Finding a target density of states near the Fermi level among films that contain hafnium

The goal is a crystal with a density of states near the Fermi level of 0.562 states/eV per atom. A deviation of up to 0.020 states/eV per atom is accepted. There are 10 films that contain hafnium to choose from. We calculate them one by one with r2SCAN in the unnamed code.

For each candidate, the mean nearest-neighbour distance is known from earlier work. The table collects these results.

```
candidate        crystal structure                     film  mean nearest-neighbour distance (Å)
Hf2TaSi2(100)               P4/mbm                   10.2 Å                                 2.58
ScHfCu2(110)                P4/mmm                   11.3 Å                                 2.68
HfTaNbC3(010)                 Imm2                   11.2 Å                                 2.19
HfNi2Si2(100)               I4/mmm                    7.4 Å                                 2.34
HfTa2C3(001)                  Immm                    4.8 Å                                 2.20
HfWO4(010)                  Pmn2_1                    9.8 Å                                 1.96
Hf2In5(100)                 P4/mbm                    5.1 Å                                 3.04
ZrHf2NbSi4(100)                  –  11 Å, Nb at the surface                                 2.61
ZrHfTi2Si4(100)                  –  10 Å, Hf at the surface                                 2.55
ZrHfN(100)                    Cmmm                   15.0 Å                                 2.22
```

Earlier results for films that contain hafnium show that those with a larger mean nearest-neighbour distance mostly have a higher density of states near the Fermi level. This guides the choice of candidate.

For ScHfCu2(110), the first candidate, the density of states near the Fermi level is 1.013 states/eV per atom.

Too high. The next candidate should have a smaller mean nearest-neighbour distance. HfWO4(010), at 1.96 Å, gives 0.321 states/eV per atom.

A straight line through the last two results puts the target at a mean nearest-neighbour distance of about 2.21 Å. Of the crystals left, HfTa2C3(001) comes nearest, with 2.20 Å. It gives 0.572 states/eV per atom.

This meets the target of 0.562 states/eV per atom, so the search ends here.